Minimum direct gap across crystals of space group R3m that contain nitrogen: a screening study

One candidate at a time, the minimum direct gap of 8 crystals of space group R3m that contain nitrogen is calculated with LDA in GPAW until one lies within 0.1 eV of 1.0 eV.

The following table gives the mean atomic mass of each candidate, which is already known.

```
candidate  mean atomic mass (u)
Si2GeN4                    26.4
AlPN2                      21.5
Hf2GeN4                    69.4
AlBN2                      16.5
NaCNO                      16.3
GaAlN2                     31.2
BN                         12.4
HfSi4GeN8                  34.0
```

Guiding the choice is a trend seen in earlier results for crystals of space group R3m that contain nitrogen, where a higher mean atomic mass mostly goes with a smaller minimum direct gap.

First in line is GaAlN2, whose minimum direct gap is 2.8 eV.

With the result too high, HfSi4GeN8 is chosen for its higher mean atomic mass of 34.0 u. It yields 1.4 eV.

Too high. Next comes Hf2GeN4, whose mean atomic mass is higher, at 69.4 u, and its result is 0.7 eV.

Based on the results so far and the selection rule, the crystal sought should have a mean atomic mass between 34.0 u and 69.4 u. None of the candidates not yet tried lies there, so the search closes after three runs without a match. The closest computed value belonged to Hf2GeN4: 0.7 eV.